We look for the shear strain between [110] and [001] that brings the band gap of ZnTe (zinc blende) to 1.032 eV, with a tolerance of 0.006 eV. The calculations use LDA as implemented in PySCF 2.15.1. We used crystal structures relaxed earlier with HSE06. We can run calculations at 0, +1.2, +2.4 and +3.6 %, and at no other settings.

The first run, at 0 %, gives 1.068 eV. Next came +1.2 %, which gave 1.031 eV. It was chosen because the first run, made at the outermost setting, had produced a value that was too high, leaving only the settings on one side. That is within the tolerance, so the search stops here.